Among 10 crystals that contain tungsten, a crystal with a density of states near the Fermi level of 0.34 states/eV per atom, within 0.02 states/eV per atom, was sought. Candidates were calculated one after another using r2SCAN in the unnamed plane-wave code. These calculations started from structures that had already been relaxed with PBEsol.

The candidates and their known mean atomic mass were as follows.

| candidate | mean atomic mass (u) |
|---|---|
| Ti2Ru3W (P4/mmm) | 97.13 |
| TaWMoP3 (Amm2) | 92.28 |
| TaAg2W (Imm2) | 145.13 |
| TiWO4 (I-4m2) | 49.28 |
| TiWSi2Ge2 (F222) | 72.19 |
| YbWSnO6 (P4mm) | 63.51 |
| TaWMoP3 (P3m1) | 92.28 |
| Zr2V2ReW (C2/m) | 109.06 |
| TiTaWC3 (P3m1) | 74.78 |
| TiWC2 (R-3m) | 63.93 |

Among crystals that contain tungsten, a higher mean atomic mass had mostly gone with a higher density of states near the Fermi level in earlier results, and the choice was guided by this.

1. The search began with TaWMoP3 (P3m1), whose density of states near the Fermi level came out as 0.42 states/eV per atom.
2. Since the last result exceeded the target, TiTaWC3 was tried next, as its mean atomic mass of 74.78 u was lower. It gave 0.33 states/eV per atom.

Its result lay close enough to the target of 0.34 states/eV per atom, so this was the crystal that was looked for.